How the biaxial strain in the (001) plane sets the volume per atom of PdSeS (Pca2_1)

At which biaxial strain in the (001) plane does the volume per atom of PdSeS (Pca2_1) reach 21.878 Å³, within 0.050 Å³? We answer this with rVV10 calculations in VASP. The calculations are limited to a fixed set of settings, namely -1.5, -0.75, 0, +0.75 and +1.5 %.

Our first run is at 0 % and gives 21.368 Å³.

So far the value is too low. Since stretching a crystal usually gives it more volume, the next run moves to the side that this points to, with +1.5 %, and gives 21.862 Å³. That is within the tolerance, so the search stops here.